Which of 10 crystals that contain lead has a volume per atom of 22.352 Å³, within 0.600 Å³? The search answers this by calculating one candidate at a time with PBEsol in the unnamed code.

The mean atomic mass is known for all candidates. The table lists it.

| candidate | structure | mean atomic mass (u) |
|---|---|---|
| Zn5PbTe3Se3 | P3m1 | 96.2 |
| LiGePb | P6_3/mmc | 95.6 |
| Pb3SeS2 | P-3m1 | 127.4 |
| PtPbTeSe | P4/mmm | 152.2 |
| NbRu2PbO6 | P4/mmm | 59.8 |
| Ca2FePbO6 | I4/m | 43.9 |
| SiSn2PbO8 | Cmmm | 50.1 |
| SiGeSnPbO8 | Imm2 | 46.2 |
| Ba2TiPbO6 | P4/mmm | 62.6 |
| CaPb2 | Pnma | 151.5 |

For crystals that contain lead, earlier results link mean atomic mass and volume per atom. A higher value of one mostly comes with a higher value of the other. The choice of candidates follows this.

NbRu2PbO6 is calculated first. It gives 11.457 Å³. Too low a value calls for a higher mean atomic mass. The next candidate is Pb3SeS2, at 127.4 u. The result is 26.580 Å³. A straight line through the last two results puts the target at a mean atomic mass of about 108.5 u. Among the remaining candidates, Zn5PbTe3Se3 comes nearest, at 96.2 u. It gives 27.105 Å³. The result for Zn5PbTe3Se3 moved away from the target, against the rule of thumb. So the mean atomic mass is not all that counts. The search goes on. Since the result is too high, the next candidate has a lower mean atomic mass. Ba2TiPbO6, with 62.6 u, gives 14.073 Å³. A linear estimate gives about 83.9 u for the mean atomic mass. Among the remaining crystals, LiGePb at 95.6 u is nearest. It gives 22.031 Å³. The target of 22.352 Å³ is reached within the tolerance. This crystal is the answer, found after five runs.